# Searching crystals of two elements for a target density

The search asks which of 11 crystals of two elements has a density of 3.3 g/cm³, within 0.3 g/cm³. The density is calculated with LDA in VASP 6.6.1, one candidate at a time.

The following table lists the candidates together with their mean atomic masses, which were available beforehand.

```
candidate	mean atomic mass (u)
Si3Ge (P-4m2)	39.2
BaS (rock salt)	84.7
Nb5C6 (P6_3/mcm)	48.8
ZnAu3 (R-3m)	164.1
NiCl2 (rutile)	43.2
Ti2N (rutile)	36.6
TiNb3 (P4/mmm)	81.6
NiGe (Pnma)	65.7
Mo2B (I4/mcm)	67.6
TaO2 (P6_3/mmc)	71.0
Pd3Sn (P-6m2)	109.5
```

For crystals of two elements, earlier results show that the mean atomic mass and the density mostly rise together, with a higher mean atomic mass usually meaning a higher density. This pattern guided which candidates were tried. The first candidate is BaS, which gives 4.5 g/cm³. The result is too high. A crystal with a lower mean atomic mass is chosen next, namely TaO2, with 71.0 u, and the calculation gives 9.8 g/cm³. With TaO2, the result moved the wrong way despite the rule of thumb, so other factors besides the mean atomic mass play a part. The search is continued. Being above the target, this calls for a lower mean atomic mass. The next candidate is therefore Si3Ge, whose mean atomic mass of 39.2 u leads to 3.2 g/cm³. This crystal is the one that was looked for, and the search stopped here.